Search over pressure for the target band gap of SrO (rock salt)

At which pressure does the band gap of SrO (rock salt) reach 3.717 eV, within 0.006 eV? We answer this with SCAN calculations in VASP. Only the settings 0, 5, 10 and 20 GPa are available for runs.

Starting at 0 GPa, the calculation gives 3.729 eV. The first run uses a setting at the end of the available range and gives a value that is too high. Only settings on one side remain, so the next run uses 10 GPa, which gives 3.669 eV.

The results at 0 GPa and 10 GPa lie on either side of the target. A run at 5 GPa, between them, yields 3.700 eV. Between 0 GPa and 5 GPa there is no further setting, and the target of 3.717 eV sits between their results. Neither is within the tolerance. The search reports 0 GPa as the closest, at 3.729 eV, and estimates by a straight line that the target lies near 2.1 GPa.

For reference, the following table lists the runs described above in chronological order.

\begin{tabular}{lr}
\hline
pressure (GPa) & band gap (eV) \\
\hline
0 & 3.729 \\
10 & 3.669 \\
5 & 3.700 \\
\hline
\end{tabular}